### Looking through crystals that contain hafnium for the required formation energy

Among 13 crystals that contain hafnium, I am looking for one with a formation energy of -2.574 eV/atom, within 0.100 eV/atom. I calculate the formation energy one candidate at a time with PBE in Quantum ESPRESSO. Here is the mean atomic mass of every candidate, known in advance.

```
candidate     structure  mean atomic mass (u)
HfTi2Pb3O9        P-3m1                 69.32
Sr2ZrHfO6          Amm2                 54.09
HfMoC              P3m1                 95.48
Zr3Hf2Pb5O15        R3m                 76.27
ZrHf2CrC4          C2/m                 68.53
Zr3HfSe8           R-3m                 90.33
ZrHf2C3            Immm                 80.71
Mg2HfGeO6            R3                 39.57
ZrHfSe4          I4_1/a                 97.60
Mg2Hf3O8         P6_3mc                 54.77
HfTi2VS8             P2                 48.47
KYHf2O6          P4/mmm                 58.10
CsYHf2O6         P4/mmm                 67.48
```

For crystals that contain hafnium, the formation energy is mostly higher where the mean atomic mass is higher, according to earlier results. This guided my choice.

Starting with HfTi2Pb3O9, I get -2.369 eV/atom for the formation energy. Above target, so the next candidate is ZrHf2CrC4, with a lower mean atomic mass of 68.53 u. It gives -0.594 eV/atom. Against the rule of thumb, ZrHf2CrC4 took the result further from the target. The mean atomic mass is clearly not the only factor, and the search goes on. Since the result is too high, I moved to Mg2HfGeO6, whose mean atomic mass is lower at 39.57 u. The result is -2.604 eV/atom. This crystal meets the target of -2.574 eV/atom, and I stopped the search here.